This search seeks the strain along [001] under uniaxial stress for which LaAlO3 (I4/mcm) has a mean nearest-neighbour distance of 2.0382 Å, with a tolerance of 0.0006 Å. Each run is a PBE calculation performed in Quantum ESPRESSO 7.5. Calculations are available only at the following settings: -1, 0, +1 and +2 %.

A first calculation is made at 0 % and returns 2.0453 Å. So far the value is too high. It is known that stretching a crystal usually moves its atoms apart. The search therefore moves to −1 %, and the result is 2.0386 Å. The target of 2.0382 Å is thereby met within the tolerance, and the search stops here.